Using GPAW 26.7.0 and r2SCAN, we look for the pressure at which the calculated volume per atom of SiC (P6_3mc) equals 10.39 Å³, allowing a deviation of 0.02 Å³. For this task, the runs have been set up at 0, 3, 6 and 9 GPa and at no other settings.

We begin with a run at 3 GPa, which gives 10.26 Å³. Since the value is too low and pressure lowers the volume per atom, there is no need to test settings on the other side. The next run, at 0 GPa, produces 10.39 Å³. That is close enough to the target of 10.39 Å³, and the search stops after two runs.